The aim here is a mean nearest-neighbour distance of 2.146 Å for TiCrSiC (R3m), to within 0.001 Å, by adjusting the strain along [0001] under uniaxial stress. Each trial is a calculation with MACE-MPA-0 in MACE 0.3.16. It helps to keep in mind that the calculations cover just -4.5, -3, -1.5 and 0 %, and nothing beyond these settings.

The search opens at -3 %, with a result of 2.150 Å.

The value so far is too high. Since stretching a crystal usually moves its atoms apart, the next setting to try is -4.5 %, on the side this points to. It gives 2.146 Å. With this, the target of 2.146 Å is met within the tolerance, and no further runs are needed.